**Finding the biaxial strain in the (110) plane at which ZnSe (zinc blende) reaches a target volume per atom**

To find the biaxial strain in the (110) plane at which the volume per atom of ZnSe (zinc blende) is 23.106 Å³, within 0.050 Å³, I ran a series of calculations with Stillinger-Weber in LAMMPS 22 Jul 2025. Runs are possible only at 0, +1, +2 and +3 %, so that is the set of settings to choose from.

The first setting was +1 %, with a result of 23.023 Å³.

Since the value was too low and stretching a crystal usually gives it more volume, the sensible next step was +2 %. It gave 23.259 Å³. No setting reached the target in the end. +1 % and +2 % are neighbours among the available settings, and 23.106 Å³ lies between their results, yet neither result falls within the tolerance. The closer of the two is +1 %, with 23.023 Å³, and a straight line between them reaches the target at about +1.4 %.